The task is to determine the pressure that brings the volume per atom of Cd4SiSnO8 (P2/m) to 12.09 Å³, allowing a deviation of 0.02 Å³. Each run is an optB88-vdW calculation in SIESTA. Consider only 0, 1.5, 3, 4.5 and 6 GPa, since runs at any other setting are not possible here.

The first run, at 0 GPa, gives 12.32 Å³. The current result is too high. It is known that pressure lowers the volume per atom. The search therefore moves to 1.5 GPa, which gives 12.20 Å³. A linear estimate based on the last two runs gives about 2.9 GPa. At 3 GPa, the nearest available setting, the result is 12.08 Å³. Since this agrees with the target 12.09 Å³ within the tolerance, the search stops here.